The mean nearest-neighbour distance of As3N5 (Imm2) as a function of biaxial strain in the (100) plane

At which biaxial strain in the (100) plane does the mean nearest-neighbour distance of As3N5 (Imm2) come to 1.8041 Å, within 0.0007 Å? We answer this with r2SCAN+rVV10 calculations in VASP. Calculations are available only at -2.4, -1.2, 0, +1.2 and +2.4 %.

Starting at +2.4 %, we obtain 1.8181 Å. It is known that stretching a crystal usually moves its atoms apart. As the result was too high, the search moved to +1.2 % and obtained 1.8147 Å. A straight line through the two most recent points meets the target near -2.5 %. The run at -2.4 %, the nearest possible setting, yields 1.8039 Å. This meets the target: at -2.4 %, the value is 1.8039 Å.